Among 13 crystals of space group Cc, we look for one with a minimum direct gap of 6.871 eV within 0.200 eV, calculating candidates one at a time with HSE06@PBE in GPAW. Prior to these calculations, the structures were relaxed with PBEsol. Each candidate's mean atomic mass, already known, is listed in the table.

| candidate | mean atomic mass (u) |
|---|---|
| In3AsP2 | 80 |
| Si3Ge3N8 | 30 |
| Zn4SiS6 | 44 |
| Hf2SiN4 | 63 |
| Mg2SiSnO6 | 29 |
| Al3AsP2 | 36 |
| ZnP2O6 | 25 |
| Al2S3 | 30 |
| SiGe5N8 | 36 |
| Ge2N2O | 38 |
| GaAgSeS | 72 |
| Ga2CdO4 | 45 |
| SiO2 | 20 |

Earlier results for crystals of space group Cc show that those with a higher mean atomic mass mostly have a smaller minimum direct gap, which guides the choice.

Si3Ge3N8 comes first and gives 4.975 eV. The value falls short of the target, so SiO2, with a lower mean atomic mass of 20 u, comes next and gives 7.424 eV. A straight line through the last two points gives a mean atomic mass of about 22 u. We take ZnP2O6, whose mean atomic mass of 25 u is nearest among those left, and obtain 6.876 eV. This crystal matches the target of 6.871 eV within tolerance and is the one sought, found after three runs.